### Which value of the strain along [100] under uniaxial stress gives Si3Ge3N8 (Pm) the required effective hole mass

Let us find the strain along [100] under uniaxial stress at which Si3Ge3N8 (Pm) reaches an effective hole mass of 1.269 mₑ, to within 0.003 mₑ. We try settings one at a time, calculating each with GPAW 26.7.0 at the PBEsol level. For this exercise, a calculation can be done at -1.5, -0.75, 0, +0.75 and +1.5 %, but not in between or beyond these values.

Our first try is at +0.75 %, and it comes out at 1.277 mₑ. We are above the target and need a second point to find the direction. At +1.5 %, the result is 1.404 mₑ. That moved us away from the target. We turn around and run -0.75 %, which gives 1.260 mₑ. Since the target falls between the runs at -0.75 % and +0.75 %, the next setting is 0 %, in between. The result is 1.269 mₑ. The result falls within the tolerance, so the search is finished after four runs.